Exercise: at which biaxial strain in the (0001) plane does the mean nearest-neighbour distance of Na6BiP (P-6m2) reach 2.952 Å, within 0.001 Å? We answer this with PBEsol calculations in VASP. Consider only 0, +0.75, +1.5 and +2.25 %, since runs at any other setting are not possible here.

At 0 %, the calculation yields 2.945 Å. The current result is too low. It is known that stretching a crystal usually moves its atoms apart. The search therefore moves to +1.5 %, which gives 2.959 Å. Drawing a straight line through the last two results puts the target near +0.75 %. The closest setting available is +0.75 %. It gives 2.952 Å. Since this agrees with the target 2.952 Å within the tolerance, the search stops here.